# Finding the biaxial strain in the (001) plane that gives Fe2Ni5Pt (Pmmm) a chosen density

The aim is to find the biaxial strain in the (001) plane at which Fe2Ni5Pt (Pmmm) has a density of 10.738 g/cm³, within 0.010 g/cm³. The runs use PBE in VASP. The possible settings are -3, -2, -1 and 0 %. Values between them were not calculated.

A first calculation at 0 % yields 10.554 g/cm³. So far the value was too low. The search moved to -2 % because stretching a crystal usually lowers its density. This run gave 10.745 g/cm³. This is close enough to the target. The search took two runs in all.